## BaZrO3 (cubic perovskite): finding the biaxial strain in the (110) plane that gives the wanted mean nearest-neighbour distance

Goal: a mean nearest-neighbour distance of 2.2942 Å for BaZrO3 (cubic perovskite), within 0.0010 Å, by adjusting the biaxial strain in the (110) plane. Calculations: PBE, Quantum ESPRESSO 7.5. Runs are possible at -1.2, 0, +1.2 and +2.4 % and at no other settings.

The first run, at 0 %, gives 2.2908 Å. The result so far is too low. Since stretching a crystal usually moves its atoms apart, I moved to +2.4 %, which gives 2.2972 Å.

The linear estimate from the last two points is about +1.3 %. I ran the closest available setting, +1.2 %, and got 2.2938 Å. That is close enough to 2.2942 Å, so I ended the search here.